Selecting from crystals that contain germanium by minimum direct gap

Candidates from 11 crystals that contain germanium are calculated one by one with mBJ in VASP 6.6.1 until one has a minimum direct gap of 2.99 eV within 0.10 eV. Structural relaxation was carried out beforehand with r2SCAN. Known values of mean atomic mass for the candidates are given below.

```
candidate	structure	mean atomic mass (u)
SiGe2Sn	Cm	73
CaGeO3	Pnma	32
SiGeO4	Cmmm	27
Ge3Se4O2	P1	63
ZrTiGe2O6	Pmm2	38
GeSnO4	Cmmm	43
Ag2GePbSe4	Ama2	101
Ru4SiGe3	R3	81
Ag2GePbS4	Ama2	78
SiGe4SnN8	Pm	39
MgCdGePbO6	R3	51
```

Earlier results for crystals that contain germanium show that those with a higher mean atomic mass mostly have a smaller minimum direct gap, which guides the choice.

For the first candidate, Ag2GePbS4, the minimum direct gap is 2.09 eV. A lower mean atomic mass should raise the result, so Ge3Se4O2 (63 u) is calculated next, giving 2.29 eV. The value falls short of the target, so MgCdGePbO6, with a lower mean atomic mass of 51 u, comes next and gives 1.68 eV. The result for MgCdGePbO6 moved away from the target, against the rule of thumb, so the mean atomic mass is not all that counts. The search continues. Since the result is too low, we turn to a lower mean atomic mass and take SiGeO4 (27 u). It gives 4.90 eV. A higher mean atomic mass should lower the result, so GeSnO4 (43 u) is calculated next, giving 2.96 eV. This is the crystal sought, and the search ends.